### Matching a wanted transverse speed of sound among crystals of space group R3m that contain selenium

This search runs through 12 crystals of space group R3m that contain selenium, one PBEsol calculation in SIESTA at a time, until a transverse speed of sound of 1.48 km/s, within 0.03 km/s, turns up.

The mean atomic mass of every candidate is already known, as the table below lists.

```
candidate,mean atomic mass (u)
ZnCd3Te3Se,108.05
GeSe,75.80
MnCdSe2,81.32
NbAu3Te3Se,143.20
ZnCd3TeSe3,95.89
ZnHgTeSe,118.14
MgCd3SeS3,67.09
CoPdSeO,65.08
ZnCd3SeS3,72.22
MgHgTeSe,107.87
Cd2TeSe,107.85
NbCu3Te3Se,93.16
```

For crystals of space group R3m that contain selenium, earlier results link the two properties in opposite directions: where the mean atomic mass is higher, the transverse speed of sound is mostly lower. That pattern steers the search.

1. The first candidate is ZnCd3SeS3, and its transverse speed of sound comes out at 1.89 km/s.
2. Since the value lies above the target, we choose MgHgTeSe for its higher mean atomic mass, 107.87 u. Its result is 1.48 km/s.

This is the crystal the search is after, found after two runs.